We calculate the maximum atomic spin moment of 14 films with (010) faces one by one with PBE in VASP until one lands within 0.100 μB of 1.292 μB.

The table below lists the mean nearest-neighbour distance of each candidate from earlier calculations.

| candidate | crystal structure | film | mean nearest-neighbour distance (Å) |
|---|---|---|---|
| CoCuAg(010) | P2_1/m | 5.4 Å | 2.45 |
| TiCrO4(010) | Cmmm | 9.7 Å | 1.89 |
| Fe3Sn2Sb4(010) | – | 10 Å, Sn at the surface | 2.55 |
| FeSb2(010) | Pnnm | 9.8 Å | 2.56 |
| TiTaO4(010) | Cmmm | 3.4 Å | 1.97 |
| Fe2Co(010) | Fmmm | 10.1 Å | 2.43 |
| AlCo(010) | C2/m | 5.8 Å | 2.45 |
| Fe3Co(010) | Cmmm | 6.0 Å | 2.43 |
| CoNiB(010) | Ima2 | 5.0 Å | 1.98 |
| FeCo2Pt3(010) | C2/m | 3.8 Å | 2.51 |
| Zn2CrTe3(010) | Imm2 | 6.6 Å | 2.63 |
| CrSb2(010) | Pnnm | 6.9 Å | 2.76 |
| HfVO4(010) | Pc | 4.9 Å | 1.88 |
| Fe3Co2Ni(010) | Cmmm | 17.5 Å | 2.44 |

Within films with (010) faces, a larger mean nearest-neighbour distance mostly means a larger maximum atomic spin moment, as earlier results show. This trend steers the selection.

We start with Fe2Co(010), which gives 2.757 μB.

To bring the value down, we pick a crystal with a smaller mean nearest-neighbour distance, TiTaO4(010) at 1.97 Å. It gives 0.790 μB.

The value undershoots, so we select CoNiB(010), whose mean nearest-neighbour distance of 1.98 Å is larger. This gives 1.284 μB.

The result lies within the tolerance, so this is the crystal we look for, found after three runs.